The aim is to find, by calculation with PET-OMat-S in UPET, the biaxial strain in the (001) plane for which the volume per atom of Ga4As3P (I-42m) equals 21.83 Å³ within 0.06 Å³. Calculations are available at -4.5, -3, -1.5 and 0 % and at no other settings.

The search opens with a run at 0 %, which gives 23.04 Å³. With the current result too high, the next step follows from the fact that stretching a crystal usually gives it more volume. That step is -1.5 %, and its value is 22.64 Å³. A linear estimate from the last two results puts the target near -4.5 %. The closest setting that can be used is -4.5 %, where the result is 21.80 Å³. The target of 21.83 Å³ is thereby met within the tolerance, after three runs in all.